One candidate at a time, PBEsol calculations in GPAW give the transverse speed of sound of 10 crystals of three elements, until one reaches 2.16 km/s within 0.10 km/s. Each candidate's mean atomic mass is already available, as listed below.

| candidate | mean atomic mass (u) |
|---|---|
| Hg2SeS (P3m1) | 128.05 |
| FeSeS (P2/m) | 55.63 |
| Pd2PtTe6 (R-3) | 130.39 |
| Sr3BiAs (Pm-3m) | 109.35 |
| Sc5InN6 (P4/mmm) | 35.30 |
| LuHgSn (half-Heusler) | 164.76 |
| Ga2GeS (I-42d) | 61.03 |
| Pb2SeS (Pmn2_1) | 131.36 |
| AlIn2Sb3 (P3m1) | 103.65 |
| BaPbBi2 (P4/mmm) | 190.62 |

Among crystals of three elements, a higher mean atomic mass has mostly gone with a lower transverse speed of sound in earlier results. The search uses this as a guide. The transverse speed of sound of FeSeS, the first candidate, comes out as 4.23 km/s. Too high, so we move to a higher mean atomic mass: Hg2SeS, with 128.05 u, gives 1.36 km/s. Linear estimation from the last two results suggests a mean atomic mass near 107.86 u. Among the remaining crystals, Sr3BiAs with 109.35 u is closest and gives 2.10 km/s. This crystal satisfies the target within tolerance and is the one sought.